Problem: find the thickness of a hydrogen-capped film with (111) faces for which the band gap of C (diamond) equals 3.095 eV within a tolerance of 0.009 eV. Calculations use LDA (VWN) in FLEUR. All structures had been relaxed with PBEsol before these calculations were made. Consider only 4.1, 6.2, 8.2 and 10.3 Å, since runs at any other setting are not possible here.

The run at 10.3 Å returns 2.910 eV. At the outermost setting the value is too low. The remaining candidates all lie on one side, and the next is 8.2 Å. This run gives 2.942 eV. The last step went the right way but not far enough. The next run is at 4.1 Å, further on, and gives 3.091 eV. This lies within the tolerance, and the search ends.

For reference, every run is collected in the following table, in order of execution.

| thickness (Å) | band gap (eV) |
|---|---|
| 10.3 | 2.910 |
| 8.2 | 2.942 |
| 4.1 | 3.091 |